Which of 13 crystals that contain calcium has an elastic constant C12 of 60 GPa, within 4 GPa? The elastic constant C12 is calculated with rigid-ion Morse in LAMMPS 22 Jul 2025, one candidate at a time. For reference, the mean nearest-neighbour distance of each candidate, known from previous calculations, is tabulated here.

```
candidate           structure  mean nearest-neighbour distance (Å)
CaZn5O6                  P31m                                1.976
Ca2ZrSnO6              P4/mmm                                2.189
Ca3ZrTi2O9             P4/mmm                                2.101
BaCaSn2O6               Fm-3m                                2.206
Ba7CaZr8O24             Pm-3m                                2.265
Ca3TiCoO6                R-3c                                2.067
CaGeO3       cubic perovskite                                2.028
SrCa3O4                  R-3m                                2.417
Ba4CaSn5O15            P4/mmm                                2.214
CaZn3O4                  R-3m                                2.141
Sr4CaO5                  I4/m                                2.477
CaZnFe4O8                 R3m                                1.957
CaZnO2                  P-6m2                                2.209
```

The selection was guided by earlier results for crystals that contain calcium, according to which those with a larger mean nearest-neighbour distance mostly have a lower elastic constant C12.

1. First run, CaGeO3: elastic constant C12 156 GPa.
2. This is too high, so a crystal with a larger mean nearest-neighbour distance is taken next: Sr4CaO5, with 2.477 Å. It gives 48 GPa.
3. A straight line through the last two results puts the target at a mean nearest-neighbour distance of about 2.427 Å. Of those left, SrCa3O4 comes nearest (2.417 Å) and gives 60 GPa.

This matches the target within the tolerance, and the search ends with this crystal.